Problem: 14 crystals that contain zirconium are candidates for a maximum zone-centre phonon frequency without LO shift of 612.43 cm⁻¹, within 20.00 cm⁻¹. We calculate them one by one with r2SCAN in the unnamed code.

From earlier calculations, the candidates have the following values of mean nearest-neighbour distance.

<table>
<tr><th>candidate</th><th>structure</th><th>mean nearest-neighbour distance (Å)</th></tr>
<tr><td>ZrTiCo2P2</td><td>P-4m2</td><td>2.3913</td></tr>
<tr><td>ZrS</td><td>rock salt</td><td>2.6121</td></tr>
<tr><td>BaZrS3</td><td>cubic perovskite</td><td>2.7244</td></tr>
<tr><td>ZrGeTe</td><td>P4/nmm</td><td>2.8680</td></tr>
<tr><td>ZrHfGe2O8</td><td>Cm</td><td>1.8611</td></tr>
<tr><td>Zr2HfTaN4</td><td>P-6m2</td><td>2.2421</td></tr>
<tr><td>Ba3ZrHf2O9</td><td>P-3m1</td><td>2.2634</td></tr>
<tr><td>Zr3HfAl2C2</td><td>P3m1</td><td>2.4715</td></tr>
<tr><td>ZrNbMoC2</td><td>R3m</td><td>2.1954</td></tr>
<tr><td>ZrSnTe</td><td>P4/nmm</td><td>3.0118</td></tr>
<tr><td>CaZrF6</td><td>Fm-3m</td><td>2.0443</td></tr>
<tr><td>Zr2CN</td><td>P4/mmm</td><td>2.3243</td></tr>
<tr><td>Zr2TiSnO8</td><td>I-42m</td><td>1.9811</td></tr>
<tr><td>Zr2RuSi</td><td>P6_3/mmc</td><td>2.7238</td></tr>
</table>

Guide: in earlier results for crystals that contain zirconium, the maximum zone-centre phonon frequency without LO shift is mostly lower where the mean nearest-neighbour distance is larger. Candidate 1 is Zr2TiSnO8, which gives 731.12 cm⁻¹. To bring the value down, we choose a larger mean nearest-neighbour distance. ZrNbMoC2 has 2.1954 Å and gives 620.96 cm⁻¹. This is the one looked for. It agrees with 612.43 cm⁻¹ within the tolerance.